## Matching a required minimum direct gap within a set of crystals of two elements

Which of 10 crystals of two elements has a minimum direct gap of 1.534 eV, within 0.100 eV? Candidates were calculated one at a time using RPBE in Quantum ESPRESSO 7.5.

Previously calculated volumes per atom of the candidates are listed below.

| candidate | volume per atom (Å³) |
|---|---|
| ZnO (P4_2/mnm) | 13.49 |
| AlSb (zinc blende) | 30.73 |
| ZnO (rock salt) | 10.56 |
| ZnS (P6_3mc) | 20.81 |
| BN (wurtzite) | 6.01 |
| Bi2O3 (P-3m1) | 16.18 |
| ZnO (zinc blende) | 12.87 |
| SiC (zinc blende) | 10.54 |
| SiSn (zinc blende) | 28.55 |
| SiGe (zinc blende) | 22.33 |

Earlier results for crystals of two elements showed that those with a larger volume per atom mostly had a smaller minimum direct gap. This trend was used to choose the next candidate. The first candidate was SiC, with a minimum direct gap of 4.585 eV. Since the value exceeded the target, SiGe was chosen for its larger volume per atom of 22.33 Å³. The result was 1.255 eV. A straight-line estimate through the two latest results pointed to a volume per atom near 21.34 Å³. Among the candidates left, ZnS (20.81 Å³) was closest. Its result was 2.091 eV. The search was closed after three runs with no crystal found. The guiding rule and the results placed the required volume per atom between 20.81 Å³ and 22.33 Å³. No remaining candidate had a volume per atom in that interval. The nearest value recorded was 1.255 eV, for SiGe.